**Finding the right mean nearest-neighbour distance among crystals of two elements**

Here we search 11 crystals of two elements for a mean nearest-neighbour distance of 2.751 Å. The tolerance is 0.010 Å. We calculate one candidate after the other with HSE06 in the unnamed code.

We do not need to calculate the mean atomic mass. It is known for all candidates:

```
candidate          mean atomic mass (u)
VRu (CsCl type)                      76
MoGe2 (I4/mmm)                       80
InAg3 (I4/mmm)                      110
NbPd (P4/nmm)                       100
Al2Ru (Pnma)                         52
MnN (zinc blende)                    34
CrNi4 (I4/m)                         57
PtRh2 (Immm)                        134
CuAg2 (I4/mmm)                       93
PdPt2 (I4/mmm)                      166
MnIr (P4/mmm)                       124
```

Earlier results for crystals of two elements show that those with a higher mean atomic mass mostly have a larger mean nearest-neighbour distance. We use this to guide the choice.

We begin with Al2Ru and get 2.543 Å. The result is too low. We move to a higher mean atomic mass and take MoGe2 (80 u). It gives 2.649 Å. From the last two results, a straight line points to a mean atomic mass of roughly 107 u. We take InAg3, with 110 u, as the closest. It gives 2.973 Å. Using a straight line through the last two results, we aim for a mean atomic mass near 89 u. The best match left is CuAg2, at 93 u. It gives 2.748 Å. This is the crystal we were looking for.